Matching a required maximum gap near the Fermi level within a set of point defects in crystals that contain germanium

For 10 point defects in crystals that contain germanium, the maximum gap near the Fermi level is calculated with HSE06 in VASP 6.6.1, candidate by candidate, until one reaches 4.11 eV within 0.10 eV.

The following table lists the distance to the site's neighbours for each candidate, taken from earlier calculations.

| candidate | crystal structure | defect | mean distance to neighbours (Å) |
|---|---|---|---|
| Mg8SiGe3 | Pm-3m | Bi-doped, cell of 24 atoms | 2.9455 |
| GeN2 | Pa-3 | Ga-doped, cell of 24 atoms | 2.0497 |
| GeO2 | P3_121 | 16.7% Se | 2.3063 |
| In2Ge2O7 | C2/m | 25% Si | 1.6369 |
| CuAgHgGeTe4 | I-4 | Cd-doped, cell of 40 atoms | 2.8660 |
| CdGeAs2 | I-42d | Sb-doped, cell of 40 atoms | 2.6286 |
| MgCu2GeTe4 | I-42m | 5% As | 2.4310 |
| Zr3GeO8 | I-42m | S-doped, cell of 24 atoms | 2.4919 |
| MgGeO3 | R-3 | 16.7% S | 2.5179 |
| Ge2TeSe | – | 25% Br, sheet | 2.9804 |

In point defects in crystals that contain germanium, the maximum gap near the Fermi level is mostly smaller when the distance to the site's neighbours is larger, as earlier results show. The search uses this trend to pick candidates. For Cd-doped CuAgHgGeTe4, the first candidate, the result is 0.46 eV. To raise the result, the search moves to a smaller distance to the site's neighbours, choosing Ga-doped GeN2 (2.0497 Å). Its result is 3.54 eV. Since the value is below the target, a crystal with a smaller distance to the site's neighbours is chosen next. This is In2Ge2O7 with 25% Si, at 1.6369 Å, and it gives 4.08 eV. This crystal meets the target of 4.11 eV, found after three runs.